The aim is to find the strain along [010] under uniaxial stress at which Si2CO6 (C2) has a band gap of 6.18 eV (tolerance 0.01 eV). Calculations were run with PBE in GPAW. The available settings are limited to -2, -1, 0, +1 and +2 %.

Run 1 is at 0 % and gives 6.15 eV.

Being too low, the first result leaves the direction open. A second run at +1 % returns 6.11 eV.

On a straight-line estimate the target falls at about −0.7 %, so the next run is at the nearest setting, −1 %. It gives 6.18 eV.

The result falls within the tolerance, which completes the search.